For AlCoCu (Pm), where does the mean nearest-neighbour distance hit 2.3744 Å, to within 0.0020 Å, as we vary the pressure? We find out with PBE in VASP. What we have to work with is a fixed set of settings, namely 0, 2.5, 5 and 7.5 GPa.

The first run is at 0 GPa, and it comes out at 2.3996 Å.

The value so far is too high, and since pressure usually brings the atoms closer together, the next setting to try is 5 GPa, which gives 2.3750 Å.

That result is within the tolerance, and the search ends.